# Matching a required work function within films that contain silicon

Which of 9 films that contain silicon has a work function of 3.822 eV within 0.040 eV? Candidates are calculated one at a time with PBE in VASP 6.6.1. Known mean nearest-neighbour distances of the candidates, from earlier calculations, are as follows.

| candidate | crystal structure | film | mean nearest-neighbour distance (Å) |
|---|---|---|---|
| NiRuSi4(100) | C2/m | 6.3 Å | 2.35 |
| LaMnSi2(001) | Cmcm | 6.0 Å | 2.56 |
| HfPdSi(010) | Pnma | 5.8 Å | 2.55 |
| TiCoSi(100) | Pnma | 6.1 Å | 2.31 |
| CoNiSiGe(010) | Pmc2_1 | 11.8 Å | 2.29 |
| MoSiGe(110) | I4mm | 7.0 Å | 2.58 |
| CoPtSiGe(100) | P2_1 | 9.6 Å | 2.38 |
| NiMoSi(110) | half-Heusler | 9.9 Å | 2.38 |
| CoNi2PtSi4(010) | – | 12 Å, Co at the surface | 2.28 |

The choice of candidate follows a trend seen in earlier results for films that contain silicon. There, a larger mean nearest-neighbour distance mostly comes with a smaller work function.

The search starts with LaMnSi2(001), which gives 3.521 eV. The result is below the target, so the next candidate has a smaller mean nearest-neighbour distance: CoPtSiGe(100), at 2.38 Å. It gives 4.629 eV. Since the value exceeds the target, HfPdSi(010) is chosen next for its larger mean nearest-neighbour distance of 2.55 Å. Result: 4.386 eV. Search closed without a match. The results so far and the search rule place the wanted crystal at a mean nearest-neighbour distance between 2.55 Å and 2.56 Å. None of the untried candidates falls in that interval. Closest result: LaMnSi2(001), at 3.521 eV.